**Searching over the biaxial strain in the (100) plane for a wanted mean nearest-neighbour distance in W3MoN4 (Pmm2)**

The aim is to find the biaxial strain in the (100) plane at which W3MoN4 (Pmm2) has a mean nearest-neighbour distance of 2.1811 Å, to within 0.0008 Å. The runs use PBE in VASP. Keep in mind that runs are restricted to -0.8, 0, +0.8 and +1.6 %.

We start at +0.8 % and get 2.1870 Å. The value so far is too high. Since stretching a crystal usually moves its atoms apart, the next setting to try is -0.8 %. It gives 2.1734 Å.

The linear estimate from the last two runs is about +0.11 %. The closest available setting is 0 %, and it gives 2.1811 Å. Good enough. The search is finished.